Which pressure gives CdCuS2 (P-4m2) a Fermi velocity of 3.277 ×10⁵ m/s, within 0.020 ×10⁵ m/s, is the question here, and calculations with PBE in GPAW settle it. We restrict the runs to 0, 2, 4 and 6 GPa, and no intermediate settings are computed.

We begin at 4 GPa and obtain 3.146 ×10⁵ m/s. This is too low, and a single run does not show which way to go, so a second run follows at 2 GPa. It gives 3.028 ×10⁵ m/s. From the last two runs, a linear estimate gives about 6.2 GPa. The nearest setting we can use is 6 GPa, which yields 3.274 ×10⁵ m/s. This is within the tolerance of the target value, so the search ends.